Search over strain along the line at right angles to a shortest lattice vector under uniaxial stress for NiO (single layer). Target mean nearest-neighbour distance: 1.9250 Å within 0.0007 Å. Each run is a PBE calculation in VASP 6.6.1. The choice is limited to -1.6, -0.8, 0, +0.8 and +1.6 %. Runs at other settings are not possible.

The first run is at -1.6 %. It gives 1.9108 Å. The result is too low. From physics, stretching a crystal usually moves its atoms apart. That points to 0 % as the next setting. 0 % gives 1.9181 Å.

By a straight line through the last two results, the target lies near +1.51 %. +1.6 % is the closest setting available. It yields 1.9255 Å. This lies within the tolerance. The search ends.